At which thickness of a film with (10-11) faces does the mean nearest-neighbour distance of HfB2 (P6/mmm) come to 2.0182 Å, within 0.0020 Å? Calculations with r2SCAN in the unnamed plane-wave code answer this. Runs are possible at 6.4, 10.6, 14.9 and 19.2 Å only.

The first run, at 10.6 Å, gives 2.0072 Å. The result lies below the target. A second run at 19.2 Å shows the direction and gives 2.0228 Å. The runs at 10.6 Å and 19.2 Å enclose the target. A run at 14.9 Å, between them, gives 2.0172 Å. This result is close enough to 2.0182 Å, and the search ends after three runs.